# Crystals that contain nitrogen: search for a crystal with the required band gap

Calculations with GLLB-SC in GPAW 26.7.0 were run one candidate at a time to find which of 14 crystals that contain nitrogen gives a band gap of 6.546 eV within 0.200 eV. The crystal structures had been relaxed with r2SCAN beforehand. The mean atomic mass was known for each candidate in advance:

| candidate | structure | mean atomic mass (u) |
|---|---|---|
| Ge2SiN4 | R3m | 33 |
| MgSiGeSnN4 | Pm | 37 |
| AlN | wurtzite | 20 |
| GaAlN2 | Cm | 31 |
| YInN2 | P2_1/m | 58 |
| HfGe5N8 | R-3m | 47 |
| MgGe2SnN4 | Cm | 43 |
| YSc2N3 | C2/m | 37 |
| ZnGe2SnN4 | Cm | 48 |
| ScAl3N4 | P3m1 | 23 |
| YScC3N6 | Cm | 23 |
| HfPN3 | Amm2 | 50 |
| AlGaIn2N4 | Pm | 48 |
| YScInN3 | I4mm | 48 |

The choice was guided by earlier results for crystals that contain nitrogen, among which a higher mean atomic mass mostly went with a smaller band gap.

YScC3N6 was calculated first. Its band gap came out at 4.239 eV.

The value was below the target. AlN followed, with a lower mean atomic mass of 20 u, and yielded 6.542 eV.

This crystal matched the requirement, and the search ended after two runs.